To find out at which biaxial strain in the (010) plane the volume per atom of CaSO4 (Cmcm) equals 11.81 Å³ to within 0.05 Å³, a series of LDA calculations was run in CP2K 2026.2. Only the settings -4.5, -3, -1.5 and 0 % were available for the runs.

At -1.5 %, the first calculation gives 11.92 Å³. Physics gives a clear hint here: stretching a crystal usually gives it more volume. With the value too high, the next setting to try was -3 %, and it produced 11.66 Å³. Neither -3 % nor -1.5 % meets the tolerance, although the target of 11.81 Å³ lies between their results and the two settings are neighbours. The closest result is 11.92 Å³, from -1.5 %. Drawing a straight line between both results gives about -2.1 % for the target.